### Matching a wanted band gap in ZnO (zinc blende) by changing the share of Zn replaced by Mg

The question is at which share of Zn replaced by Mg the band gap of ZnO (zinc blende) reaches 1.262 eV, within 0.100 eV. I answer it with LDA calculations in FLEUR. The geometries are those relaxed with PBE, a separate step with another method. The available runs cover 0, 25, 50, 75 and 100 %, with nothing in between.

My first run is at 50 %. It gives 1.824 eV.

The value is too high. With only one run I cannot tell the direction, so I try 25 % next and get 1.213 eV.

That is within the tolerance, and the search stops here.

By interpolation between the runs, the value would be exactly 1.262 eV at about 27.0 %.